Goal: a mean nearest-neighbour distance of 2.920 Å (within 0.010 Å) for InSb (I-4m2), reached by changing the share of Sb replaced by As. Calculations were done with PBE in VASP 6.6.1. Only the settings 0, 25, 50, 75 and 100 % were available for the runs.

The first run, at 100 %, gave 2.857 Å.

After the first run at the end of the range gave too low a value, the only settings left were on one side of it. We ran 50 % next. The result was 2.914 Å.

This was within the tolerance, so the search ended after two runs.